# Target volume per atom within crystals that contain sulfur: candidate search

The volume per atom is calculated with PBE in VASP for one candidate at a time, until one of 10 crystals that contain sulfur gives 26.63 Å³ within 0.70 Å³. Known values of the mean atomic mass for all candidates are as follows.

```
candidate,mean atomic mass (u)
LiGaTeS (P3m1),59.1
Ba4NbSbS8 (C2/m),72.9
AgMo6S8 (R-3),62.7
La2CdS4 (spinel),74.1
Fe2SO (R-3m),39.9
AsS (rock salt),53.5
NiPdH4S2O10 (P-1),21.8
Mn2SeSO8 (Amm2),29.1
Ag2P2Te5S (C2),94.8
FeS2 (Pa-3),40.0
```

Among crystals that contain sulfur, a higher mean atomic mass has mostly been found together with a larger volume per atom in earlier calculations, and the search is guided accordingly.

For Mn2SeSO8, the first candidate, the volume per atom comes out as 13.17 Å³. Since the value is too low, Ba4NbSbS8 is calculated next for its higher mean atomic mass of 72.9 u. The result is 28.30 Å³. A straight line through the last two points meets the target at a mean atomic mass of about 68.1 u. The nearest remaining crystal is AgMo6S8 (62.7 u), which gives 18.47 Å³. No crystal meeting the target of 26.63 Å³ was found. The results and the search rule place the required mean atomic mass in the interval from 62.7 u to 72.9 u, and this interval is not reached by any candidate not yet computed. The result closest to it was that of Ba4NbSbS8, with 28.30 Å³.